The target is a volume per atom of 9.89 Å³ for WMoN2 (P3m1). A deviation of up to 0.02 Å³ is acceptable. We change the biaxial strain in the (0001) plane and calculate with PET-OMat-S in UPET. Only the following settings can be chosen for a run: -3, -2, -1 and 0 %.

At 0 %, the first calculation yields 10.19 Å³.

The current value is too high. Here the physics helps, since stretching a crystal usually gives it more volume. The next setting is therefore -2 %. It gives 9.90 Å³.

That is what we wanted. The target of 9.89 Å³ is reached within the tolerance, and the search ends after two runs.